## Band gap across crystals of four elements

I used HSE06@PBE in GPAW 26.7.0 to find which of 15 crystals of four elements reaches a band gap of 3.83 eV. The tolerance was 0.20 eV, and each run covered one candidate. The geometries come from an earlier relaxation with PBEsol. That is not the method behind the values here.

Each candidate's mean atomic mass is already available. I list them below.

```
candidate            mean atomic mass (u)
Mg3Zn2CdO6 (P1)                     34.34
BaSr2Sn3O9 (P4/mmm)                 54.18
BaHgCl2F2 (R-3m)                    74.47
Al2GaSbAs2 (Imm2)                   65.88
LaYSi2O7 (C2)                       36.00
CsCdAs3O6 (R3)                      51.46
LiP2HO6 (R32)                       16.59
Cs2NaInF6 (Fm-3m)                   51.76
Ba2In2HgO6 (R-3m)                   72.81
Al2In2SbP3 (Amm2)                   62.29
YGa2BN4 (Pm)                        36.90
Zn3Cd2HgSe6 (P3m1)                  91.28
CsMo2BO8 (P-3m1)                    38.63
ZrSi3Ge2N8 (Pm)                     30.91
Cs2Sn2Br3Cl3 (P4mm)                 84.93
```

Earlier results for crystals of four elements show that those with a higher mean atomic mass mostly have a smaller band gap. I used that to choose among the candidates.

1. The first candidate is Mg3Zn2CdO6. Its band gap comes out as 3.26 eV.
2. That is too low. So the next candidate has a lower mean atomic mass: ZrSi3Ge2N8, at 30.91 u. It gives 3.91 eV.

This is the one. The search among the crystals stops here.